The question was at which thickness of a hydrogen-capped film with (110) faces the electron affinity of SnC (zinc blende) reaches 2.15 eV, within 0.04 eV. I answered it with PBE calculations in GPAW. The setup allows runs at 3.6, 5.4, 7.2 and 9 Å, but not at any other setting.

I started at 7.2 Å, which gave 2.59 eV. Since the value was too high and a single run gives no direction, I tried 9 Å next and got 2.85 eV. Wrong direction. Going to the other side, at 5.4 Å, gave 2.37 eV. Right direction, not far enough. Going on to 3.6 Å gave 2.15 eV. This lands close enough to the target of 2.15 eV, and the search ended after four runs.